**The pressure that gives RbLiAu2 (P4/mmm) a chosen mean nearest-neighbour distance**

This search looks for the pressure that brings the mean nearest-neighbour distance of RbLiAu2 (P4/mmm) to 2.72 Å. A deviation of up to 0.01 Å is accepted. All runs use PBEsol in VASP 6.6.1. Only the settings 0, 2, 4 and 8 GPa were available for the runs.

At 0 GPa, the calculation yields 2.89 Å. The result so far is too high. It is known that pressure usually brings the atoms closer together. The next run therefore uses 2 GPa. It gives 2.83 Å. The last two runs suggest, on a straight line, a setting of about 5.7 GPa. The closest available choice is 4 GPa, which gives 2.79 Å. A linear estimate from the last two points puts the target near 7.5 GPa. We run at 8 GPa, the closest setting available. The result is 2.72 Å. The tolerance is met, and the search stops after four runs.